Which of 14 crystals that contain carbon has a minimum direct gap of 5.9 eV, within 0.2 eV? To answer this, candidates are calculated one after another using r2SCAN in VASP. The geometries used here are not relaxed with the same method as the properties. They come from an earlier relaxation with LDA.

For each candidate, the mean atomic mass is available in advance, as follows.

| candidate | structure | mean atomic mass (u) |
|---|---|---|
| SiC | zinc blende | 20.05 |
| SiC | R-3m | 20.05 |
| SiC | P6_3mc | 20.05 |
| SnC | zinc blende | 65.36 |
| LiAlC2O6 | R-3 | 15.39 |
| AlAgC2O6 | R-3 | 25.49 |
| GaAuC2O6 | R-3 | 38.67 |
| AlAuC2O6 | R-3 | 34.40 |
| GeC | R-3m | 42.32 |
| Si4GeC5 | R3m | 24.50 |
| TiSi4C5 | R3m | 22.03 |
| AlCuC2O6 | R-3 | 21.05 |
| TiC | zinc blende | 29.94 |
| Si7PbC8 | P3m1 | 31.24 |

Previous results show a tendency, within crystals that contain carbon, for a higher mean atomic mass to go with a smaller minimum direct gap. This informs the order in which candidates are examined. First to be calculated is TiC, with a minimum direct gap of 0.6 eV. Since the result is below the target, LiAlC2O6 is chosen next for its lower mean atomic mass of 15.39 u. Its result is 6.0 eV. This crystal is therefore the one being looked for.